Target: a lattice parameter a of 4.5278 Å ± 0.0030 Å for MnSi (P2_13). The setting varied is share of Si replaced by Zn, and each run is a PBEsol calculation in VASP. The available settings are limited to 0, 6.25, 12.5 and 25 %.

Starting at 0 %, the value obtained is 4.4716 Å.

An undershoot at the very first run, which used the outermost setting, leaves a single direction open. Moving one step in that direction, to 12.5 %, gives 4.5009 Å.

Drawing a straight line through the last two results puts the target near 24.0 %. At 25 %, the nearest setting available, the value is 4.5264 Å.

This is within the tolerance of the target, so the search ends here.

Each run mentioned above appears in the table that follows, listed in the order in which it was carried out.

```
share replaced (%)   a (Å)
0                   4.4716
12.5                4.5009
25                  4.5264
```